The biaxial strain in the (111) plane at which WS3 (ReO3 type) reaches a given mean nearest-neighbour distance

The question here is what biaxial strain in the (111) plane brings the mean nearest-neighbour distance of WS3 (ReO3 type) to 2.318 Å, within 0.001 Å. Runs with r2SCAN in GPAW are used to find it. The data set contains runs for -2.4, -1.2, 0, +1.2 and +2.4 %, and for no other settings.

Starting at 0 %, the calculation gives 2.332 Å. At this point the value is too high. The search continues on the side given by the fact that stretching a crystal usually moves its atoms apart, which leads to −1.2 % and a result of 2.325 Å. From a straight line through the last two points, the target lies at about −2.4 %. The run at −2.4 %, which is closest to that, gives 2.318 Å. The result is within the tolerance, so the search stops here.